### Crystals that contain phosphorus screened for a target estimated Vickers hardness

There are 13 crystals that contain phosphorus to choose from. We look for one with an estimated Vickers hardness of 5.0 GPa, within 0.2 GPa. The estimated Vickers hardness is calculated with PET-OMAD-S in UPET, one candidate at a time. Previous calculations provide the mean nearest-neighbour distance for all candidates. They are listed in the following table.

| candidate | structure | mean nearest-neighbour distance (Å) |
|---|---|---|
| Al2In3Sb3P2 | Imm2 | 2.60 |
| In6Sb3As2P | P31m | 2.65 |
| Ga4Sb3P | Pmm2 | 2.51 |
| GaB3P4 | P-43m | 2.04 |
| AlGa2P3 | I-4m2 | 2.36 |
| In7As2P5 | C2 | 2.56 |
| Al6Ga4In2As3P9 | P1 | 2.39 |
| Al2AsP | Cm | 2.39 |
| Al2Ga3InP6 | P3m1 | 2.38 |
| GaIn4P5 | I-4m2 | 2.50 |
| Al4AsP3 | P-4m2 | 2.38 |
| Ga4SbAs2P | I-42m | 2.42 |
| Al2PN | Pmn2_1 | 2.02 |

We know something about crystals that contain phosphorus from earlier results. When their mean nearest-neighbour distance rises, their estimated Vickers hardness mostly falls. So a candidate with a larger mean nearest-neighbour distance likely has a lower estimated Vickers hardness.

The first candidate is Al6Ga4In2As3P9. Its estimated Vickers hardness comes out as 5.8 GPa. This is too high. So we pick a crystal with a larger mean nearest-neighbour distance: GaIn4P5, with 2.50 Å. It gives 4.9 GPa. The result is close enough to the target. This crystal is the answer.